Target: a formation energy of -1.273 eV/atom, within 0.100 eV/atom. Candidates: 15 crystals that contain zirconium. Method: PBEsol in VASP 6.6.1, one candidate per run. Each candidate's mean atomic mass is known in advance and listed below.

```
candidate               mean atomic mass (u)
ZrHfW2Mo2 (Imm2)                       138.2
ZrTi2O6 (C2)                            31.4
Y3ZrB8 (P6/mmm)                         37.0
ZrTa5Ge3C3 (P3m1)                      104.2
Ba4ZrTiSn2O12 (I4/mmm)                  55.9
ZrTi2TaSi4 (Pmmm)                       60.0
ZrGePbO6 (P2)                           51.9
Ca2ZrRuO6 (I4/m)                        36.8
Zr4As5P3 (Pm)                           69.4
ZrNb3 (Cmmm)                            92.5
Zr2AlRh4Bi (R-3m)                      103.8
ZrTi7N4 (Cm)                            40.2
Sr4ZrHf2SnO12 (P2/m)                    55.5
ZrTa5CN5 (P3m1)                         89.8
Zr3Hf3AlGe (R-3)                       113.6
```

Within crystals that contain zirconium, earlier results indicate that the formation energy is mostly higher where the mean atomic mass is higher. This guides which candidate comes next. The search starts with Zr2AlRh4Bi, which gives -0.740 eV/atom. The value exceeds the target, which points to a lower mean atomic mass. ZrTa5CN5, with 89.8 u, gives -1.228 eV/atom. This crystal is the one sought, and the search ends.